# Searching crystals of three elements for a given elastic constant C11

To find which of 9 crystals of three elements reaches an elastic constant C11 of 64 GPa (within 10 GPa), I ran SevenNet-0 in SevenNet 0.13.0 on one candidate after another.

For each candidate, the mean nearest-neighbour distance is known from earlier calculations and is shown below.

| candidate | structure | mean nearest-neighbour distance (Å) |
|---|---|---|
| Sr4P2O | I4/mmm | 2.70 |
| YGaPb | P-62m | 2.98 |
| NbMoN2 | P-6m2 | 2.23 |
| GaNiPt6 | P4/mmm | 2.74 |
| MgSnAs2 | R3m | 2.62 |
| ZrHfN2 | P-6m2 | 2.28 |
| Mn5Ni4Pt | P4/mmm | 2.54 |
| ZrCo2Si6 | I4/mmm | 2.37 |
| AlAuS2 | P6_3/mmc | 2.37 |

For crystals of three elements, earlier results show that those with a larger mean nearest-neighbour distance mostly have a lower elastic constant C11, so I used that to guide the choice.

The first run, on Mn5Ni4Pt, gives 172 GPa. Since the value is too high, the next choice is GaNiPt6, whose mean nearest-neighbour distance is larger at 2.74 Å. The result is 297 GPa. That result for GaNiPt6 goes against the trend, so the mean nearest-neighbour distance alone doesn't decide it. I continued from this point. With the value too high, the next candidate is YGaPb, with a larger mean nearest-neighbour distance (2.98 Å). It yields 63 GPa. This is the one, and the search ends here.